### Search over biaxial strain in the (100) plane for a chosen minimum direct gap of MoO3 (Pnma)

For MoO3 (Pnma) we search for the biaxial strain in the (100) plane that gives a minimum direct gap of 4.05 eV within 0.01 eV. Each run is an HSE06 calculation in VASP 6.6.1. Before these calculations, all structures had been relaxed with r2SCAN+rVV10. The setup allows runs at -0.8, 0, +0.8 and +1.6 % and at nothing in between.

A first calculation at 0 % yields 4.17 eV. We are above the target and do not yet know which way to move. So the next run is at +1.6 %, which gives 4.33 eV. The linear estimate from the two latest results is about -1.20 %. At -0.8 %, the nearest available setting, the result is 4.04 eV. The result lies within the tolerance, and we stop the search at this point.